In this part I wanted to find out which of 14 crystals with the half-Heusler structure has a minimum optical phonon frequency of 170.32 cm⁻¹, within 7.00 cm⁻¹. I calculated the minimum optical phonon frequency for one candidate at a time with PET-OMat-S in UPET.

Earlier calculations give the mean nearest-neighbour distance for every candidate. I list them below.

```
candidate  mean nearest-neighbour distance (Å)
MnPtAs                                  2.6022
HfNiGe                                  2.5317
YPtBi                                   2.9213
HfAlPd                                  2.6838
VFeSb                                   2.5061
ZrCoBi                                  2.6973
NiSiAs                                  2.4607
VWSi                                    2.5636
TaTlPt                                  2.7373
ZnHgAs                                  2.8324
HfPtGe                                  2.6732
ZnAuAs                                  2.6973
HfPdGe                                  2.6581
CoSiGe                                  2.3877
```

I chose the next candidate based on earlier results for crystals with the half-Heusler structure, where a larger mean nearest-neighbour distance usually comes with a lower minimum optical phonon frequency.

My first calculation was for ZnAuAs, with a result of 22.99 cm⁻¹. The value was too low. I therefore picked NiSiAs, with a smaller mean nearest-neighbour distance of 2.4607 Å, and got 187.33 cm⁻¹. A linear estimate from the last two results pointed to a mean nearest-neighbour distance of about 2.4852 Å. I picked VFeSb, with 2.5061 Å, as the closest remaining crystal and obtained 220.64 cm⁻¹. The result for VFeSb moved away from the target, against the rule of thumb, so the mean nearest-neighbour distance is clearly not all that matters. I continued the search anyway. To bring the result down, I went to MnPtAs, which has a larger mean nearest-neighbour distance (2.6022 Å). Its result was 155.77 cm⁻¹. I drew a straight line through my last two results, which reaches the target at a mean nearest-neighbour distance of roughly 2.5806 Å. I therefore chose VWSi, whose mean nearest-neighbour distance is 2.5636 Å, and got 171.17 cm⁻¹. So this is the crystal I was searching for, and I stopped at this point.